This search concerns Sb2Se3 (single layer). We want its electron affinity to come to 4.384 eV, within 0.020 eV, by choosing the share of Se replaced by Te. Each setting is calculated with PBEsol in VASP. The calculations can be done only at 0, 33.3, 66.7 and 100 %.

We start at 0 %. The result is 4.449 eV. The first run used the setting at one end of the range, and its result was too high. Only settings on one side of it are left. The next run uses 33.3 %. It gives 4.378 eV. The value lies within the tolerance. We stop after two runs.